Finding the pressure at which CuGe3Te4 (Cmmm) has the desired volume per atom

Calculations with PBE, run in GPAW 26.7.0, are used to find the pressure that gives CuGe3Te4 (Cmmm) a volume per atom of 24.181 Å³ within 0.100 Å³. Runs can be carried out at the following settings only: 0, 2, 4, 6 and 8 GPa.

The initial run at 0 GPa gives a value of 25.013 Å³.

It is known that pressure lowers the volume per atom. With the current value too high, this points to 2 GPa as the next setting, which gives 24.173 Å³. This value meets the tolerance, and no further runs are needed.